# Control of the band gap of LiBr (wurtzite) by the pressure

The aim is to find the pressure that brings the band gap of LiBr (wurtzite) to 7.61 eV within 0.01 eV. We calculate this with G0W0@PBE in ABINIT. All crystal structures are relaxed beforehand with PBEsol. We compute this quantity only at 0, 1.5, 3 and 4.5 GPa.

We start at 4.5 GPa and obtain 7.70 eV. The search starts at one end of the range, where the value turns out too high. The remaining settings all lie on one side, and the run with 1.5 GPa returns 7.52 eV.

The straight line through the two most recent points crosses the target at roughly 3.0 GPa. Running at 3 GPa, as close as the settings allow, gives 7.61 eV. The result meets the tolerance, and no further runs are needed.